The task is to pick out, from 9 crystals of four elements, one that has a transverse speed of sound of 3.553 km/s within 0.070 km/s. We calculate the transverse speed of sound for a single candidate at a time with SevenNet-l3i5, run in SevenNet. For each candidate we also know the mean nearest-neighbour distance from previous calculations. These values are collected in the following table.

```
candidate           mean nearest-neighbour distance (Å)
La2ZrPbO6 (R-3)                                    2.22
CaZn4CdO6 (Cm)                                     2.03
GaCuSO (P3m1)                                      2.12
ZrV3Si2Ge2 (Pm)                                    2.48
BaCaNb2O6 (P4/mmm)                                 2.20
Si5Ge2SnC4 (Cm)                                    2.02
Sc3Zn2GaO8 (Cm)                                    2.00
Al2Ga4PN5 (P1)                                     1.96
Hf2NiPtSi4 (Pm)                                    2.46
```

To choose among the candidates, we rely on earlier results for crystals of four elements. In those, a larger mean nearest-neighbour distance has mostly been accompanied by a lower transverse speed of sound. For Hf2NiPtSi4, the first candidate, the result is 1.954 km/s. The result is too low. Following our rule, we turn to CaZn4CdO6, which has a smaller mean nearest-neighbour distance of 2.03 Å, and obtain 2.307 km/s. This is too low, so we next try a crystal with a smaller mean nearest-neighbour distance: Al2Ga4PN5, whose mean nearest-neighbour distance is 1.96 Å. It gives 3.809 km/s. Estimate by straight line: mean nearest-neighbour distance ≈ 1.97 Å. Next Sc3Zn2GaO8 (2.00 Å): 3.585 km/s. That is close enough to 3.553 km/s, which makes this crystal the one we wanted. We needed four runs to find it.